We want to know at which biaxial strain in the (0001) plane the elastic constant C33 of NaCNO (R3m) reaches 97.8 GPa, within 1.0 GPa. We answer this with PBEsol calculations in Quantum ESPRESSO 7.5. Runs are available at -1.2, 0, +1.2 and +2.4 % and at no other settings.

The first run, at 0 %, gives 90.7 GPa.

The value lies below the target. One point does not show the direction of change, so we try +2.4 % next and get 78.2 GPa.

Fitting a straight line through the last two runs, we expect the target near -1.4 %. The closest setting available is -1.2 %, and there the result is 97.8 GPa.

That is within the tolerance, and the search stops here, after three runs in total.